Finding the biaxial strain in the (100) plane that gives Hf2SiSnO8 (I-4m2) a target mean nearest-neighbour distance

At which biaxial strain in the (100) plane does the mean nearest-neighbour distance of Hf2SiSnO8 (I-4m2) reach 1.8413 Å, within 0.0010 Å? Calculations with PBE in VASP answer this. Calculations are available only at the following settings: -2, -1, 0, +1 and +2 %.

At +2 %, the result is 1.8596 Å.

So far the result is too high. It is known that stretching a crystal usually moves its atoms apart. The search therefore continues with 0 % and obtains 1.8519 Å.

A straight line through the last two runs reaches the target at about -2.8 %. The nearest available setting is -2 %, which gives 1.8315 Å.

The linear estimate from the last two runs is about -1.0 %. We take -1 %, the nearest setting available, and obtain 1.8419 Å.

With this value inside the tolerance, no further runs are needed.